Finding a target longitudinal speed of sound among crystals that contain magnesium

Goal: among 10 crystals that contain magnesium, one with a longitudinal speed of sound of 6.75 km/s, within 0.20 km/s. I run PBEsol in the unnamed plane-wave code on the candidates one after the other. Here is the volume per atom of each candidate, as known from earlier work:

```
candidate,volume per atom (Å³)
MgCd2HgSe4 (I-42m),27.77
MgTi2PbO6 (Pmm2),12.67
MgZr2Ti (P4/mmm),20.90
MgZnCd2O4 (Amm2),13.81
YMg (P-6m2),27.41
Mg2Cd2TeS3 (Cm),25.80
Mg2SiGeO6 (C2/m),8.68
Mg2TaO3 (P-3m1),9.67
Mg2VO3 (Immm),9.35
Mg3TeSeS (P3m1),27.09
```

Earlier results for crystals that contain magnesium show that those with a larger volume per atom mostly have a lower longitudinal speed of sound. I use this to choose the next candidate.

I started with YMg and got 4.06 km/s.

Too low. I moved to MgZnCd2O4, whose volume per atom is smaller (13.81 Å³), and got 5.18 km/s.

That falls short, so I went to a smaller volume per atom with Mg2VO3 (9.35 Å³): 8.70 km/s.

A straight line through the last two results puts the target at a volume per atom of about 11.82 Å³. Among those left, MgTi2PbO6 comes nearest (12.67 Å³), and it gives 4.15 km/s.

Linear estimate: volume per atom about 10.77 Å³. Nearest remaining: Mg2TaO3, 9.67 Å³. Result: 6.75 km/s.

Good enough: this crystal meets the target, and it took five runs.